For Ge2Sn2Se3S (Pm), we look for the pressure that brings the volume per atom to 23.80 Å³, allowing a tolerance of 0.10 Å³. Each run is a rev-vdW-DF2 calculation in Quantum ESPRESSO. Keep in mind that runs are possible at 0, 1, 2, 3 and 4 GPa and at no other settings.

We begin at 2 GPa, which gives 23.52 Å³.
We know that pressure lowers the volume per atom. With the current value too low, this points to 1 GPa as the next setting, and the run there gives 24.11 Å³.
Since the neighbouring settings 1 GPa and 2 GPa give results on either side of the target of 23.80 Å³, and both fall outside the tolerance, the search cannot succeed with the settings available. The nearer result belongs to 2 GPa, at 23.52 Å³. Linear interpolation between the two suggests a setting of about 1.5 GPa.